Our target is a defect formation energy of 0.9 eV, with a tolerance of 0.1 eV, somewhere among 8 point defects in crystals that contain titanium. We calculate the candidates one by one with PBEsol in VASP.

Earlier calculations give the maximum shift of a host atom of each candidate, listed in the table below.

| candidate | crystal structure | defect | max. shift of a host atom (Å) |
|---|---|---|---|
| Ba2TiSnO6 | Fm-3m | Sn interstitial, cell of 31 atoms | 1.20 |
| Ti3CN2 | P-3m1 | B interstitial, cell of 25 atoms | 0.45 |
| Ti3MoSi8 | C222 | Si vacancy (next to 5 Si and 5 Ti), cell of 35 atoms | 0.14 |
| HfTi2CN2 | Imm2 | Ti-on-Hf antisite, cell of 30 atoms | 0.04 |
| TiNbRu2 | Heusler | Ti-on-Nb antisite, cell of 32 atoms | 0.02 |
| Ti3Al8Mo | Imm2 | Ti-on-Al antisite (site 1 of 8), cell of 24 atoms | 0.03 |
| BaTiO3 | P4mm | Li interstitial, cell of 31 atoms | 0.38 |
| Ti2NbAl5 | Pmm2 | Nb-on-Al antisite (site 2 of 5), cell of 32 atoms | 0.06 |

In earlier results for point defects in crystals that contain titanium, the defect formation energy has mostly been higher where the maximum shift of a host atom is larger, so the maximum shift of a host atom serves as a guide for picking candidates.

The first candidate is the Si vacancy in Ti3MoSi8, and its defect formation energy comes out as 2.6 eV. Since the value is too high, we pick the Ti-on-Nb antisite in TiNbRu2, whose maximum shift of a host atom is smaller at 0.02 Å. The calculation gives −1.3 eV. A linear estimate based on the last two results points to a maximum shift of a host atom of about 0.09 Å. The nearest candidate still available is the Nb-on-Al antisite in Ti2NbAl5, with 0.06 Å. It gives 0.9 eV. This is the crystal the search was looking for.